## Tuning the mean nearest-neighbour distance of CsMgF3 (cubic perovskite) by strain along [111] under uniaxial stress

To find the strain along [111] under uniaxial stress giving CsMgF3 (cubic perovskite) a mean nearest-neighbour distance of 2.271 Å (tolerance 0.001 Å), a series of PBEsol calculations was run in GPAW. Permitted settings for the runs: -3, -1.5, 0, +1.5 and +3 %.

Run 1 at 0 % gives 2.264 Å. The last value is too low. Because stretching a crystal usually moves its atoms apart, the search moves to +3 %. The result there is 2.271 Å. This is within the tolerance, and the search ends.